We want the maximum zone-centre phonon frequency without LO shift of Si4GeSn (Imm2) at 458.69 cm⁻¹, within 0.90 cm⁻¹. Calculations with GFN1-xTB in tblite tell us which biaxial strain in the (001) plane achieves this. We restrict the search to -2.25, -1.5, -0.75 and 0 %, since these are the only settings at which a run is possible.

A first calculation at -0.75 % gives 465.04 cm⁻¹.

That is too high, and one run does not show which way to go, so we try 0 %. It gives 458.88 cm⁻¹. This is within the tolerance, so the search stops here.